A series of PBEsol calculations in ABINIT was undertaken to establish the biaxial strain in the (110) plane at which the band gap of SiC (zinc blende) lies within 0.020 eV of 0.919 eV. Runs are possible at 0, +1.5, +3 and +4.5 % and at no other settings.

The initial run was made at 0 % and produced 1.240 eV. The first run used the setting at one end of the range, and its value came out too high. That leaves only the settings on one side, so +3 % is tried next. It gives 1.011 eV. On a straight-line estimate through the last two results, the target lies at about +4.2 %. The next run was therefore made at +4.5 %, the nearest possible setting, and gave 0.919 eV. This lies within the tolerance of the target, and the search is concluded after three runs.